The search concerned SiP2O7 (P6_3/m): at which biaxial strain in the (0001) plane would its minimum direct gap be 6.05 eV, within 0.02 eV? It was carried out with revTPSS in VASP 6.6.1. Only the settings -2, -1, 0, +1 and +2 % were open to calculation.

The value obtained in the first run, at -2 %, was 6.36 eV.
The first run used the extreme setting at one end of the available range, and its value was already too high. Only settings on one side of it could therefore bring the value down, and the next run used -1 %, which gave 6.29 eV.
By a linear estimate through the last two points, the target lay at about +2.4 %. At +2 %, the nearest setting that could be used, the result was 6.04 eV.
It fell within the tolerance, so the search stopped at this point.

The following table gathers all the runs in the order in which they were made.

| strain (%) | minimum direct gap (eV) |
|---|---|
| -2 | 6.36 |
| -1 | 6.29 |
| 2 | 6.04 |